Task: find the biaxial strain in the (10-10) plane at which the density of La2SO2 (P-3m1) reaches 5.72 g/cm³, within 0.01 g/cm³. Calculations with PBE in CP2K 2026.2 answer this. The available settings are -1.2, 0, +1.2 and +2.4 %, and nothing in between can be run.

Run one: +2.4 %, giving 5.49 g/cm³.

So far the result is too low, and stretching a crystal usually lowers its density. That points to +1.2 %, which gives 5.56 g/cm³.

Drawing a straight line through the last two results puts the target at about -1.5 %. The run at -1.2 %, the nearest setting, gives 5.72 g/cm³.

Here the search ends, since the result is within the tolerance.